Reaching a wanted density in MgZnO2 (Pm) by adjusting the biaxial strain in the (010) plane

Using PBE in SIESTA 5.4.2, we search for the biaxial strain in the (010) plane at which the density of MgZnO2 (Pm) equals 4.120 g/cm³ to within 0.006 g/cm³. In answering this, we are restricted to the settings at which a run can be made, namely -1, 0, +1 and +2 %.

At +2 %, the first calculation gives a value of 4.003 g/cm³. So far the result is too low. Physics tells us that stretching a crystal usually lowers its density, and following that hint we move to 0 %, where the value comes out at 4.084 g/cm³. Fitting a straight line to the last two points, we expect the target at about −0.9 %, so the next run is at −1 %, the nearest available setting. It yields 4.119 g/cm³. Since this is within the tolerance of the target, the search ends at this point.